### A target maximum atomic spin moment among crystals that contain nickel

This section looks for a crystal among 13 crystals that contain nickel whose maximum atomic spin moment is 3.681 μB, within 0.100 μB. Candidates are calculated one after another with r2SCAN in VASP. For the crystal structures, a prior relaxation with PBEsol was used. From earlier calculations, the candidates have the following values of the density of states near the Fermi level.

| candidate | structure | DOS within 0.2 eV of the Fermi level (states/eV per atom) |
|---|---|---|
| MnNi6Pt | Pmm2 | 1.1 |
| CrFeNiCu | P4mm | 0.8 |
| Ni3Pd | Fm-3m | 1.0 |
| CoNiPdPt | Pmmm | 0.9 |
| Co2Ni4PdPt | Pmmm | 1.0 |
| Fe2Co3Ni3 | P-4m2 | 0.6 |
| MnFeCo2Ni | Fmm2 | 0.9 |
| MnFeNi5Pt | Pmmm | 0.5 |
| CoNiCu | Imm2 | 0.9 |
| FeNi3 | Cu3Au type | 0.6 |
| MnFeNi6 | Fm-3m | 0.5 |
| CoNi | P2/m | 0.9 |
| NiAg | P4/mmm | 1.0 |

Among crystals that contain nickel, a higher density of states near the Fermi level has mostly gone with a smaller maximum atomic spin moment in earlier results, and the search uses this as a guide.

For CoNiCu, the first candidate, the result is 1.924 μB. With the result too low, Fe2Co3Ni3 follows, having a lower density of states near the Fermi level of 0.6 states/eV per atom. It gives 2.966 μB. The result falls short of the target. Moving to a lower density of states near the Fermi level, the next candidate is MnFeNi5Pt (0.5 states/eV per atom), which gives 3.685 μB. The search ends here, since this crystal meets the target of 3.681 μB.